Goal: find which of 11 sheets that contain sulfur has an electron affinity of 4.49 eV, within 0.08 eV. We calculate the electron affinity one candidate at a time with PBEsol in Quantum ESPRESSO 7.5.

For each candidate, the band gap is already known from earlier calculations. The table collects these values.

```
candidate,band gap (eV)
BiAsS3,1.34
ZrHf2SeS5,0.96
CrSBr,0.43
GeSn2S3,1.35
HgPSe2S,1.40
GaSBr,1.44
Bi2S2O,1.87
Bi2S3,1.02
Hf2Se3S,0.47
GeSnSe2S2,0.41
Zr3SeS5,0.90
```

For sheets that contain sulfur, earlier results link a larger band gap to a smaller electron affinity in most cases. That guides which candidate comes next.

The calculation for Zr3SeS5, our first pick, gives 5.31 eV.

We need a lower value and turn to HgPSe2S, with a larger band gap of 1.40 eV. It returns 4.40 eV.

A straight line through the last two results puts the target at a band gap of about 1.35 eV. Of the candidates left, GeSn2S3 comes nearest (1.35 eV) and gives 3.22 eV.

The value for GeSn2S3 drifts away from the target. The band gap guides the search only in part, and we proceed. Since the value is too low, we try Bi2S3, which has a smaller band gap (1.02 eV). Result: 5.38 eV.

Since the value is too high, we try BiAsS3, which has a larger band gap (1.34 eV). Result: 4.51 eV.

This crystal is the one the search looks for, so it stops here.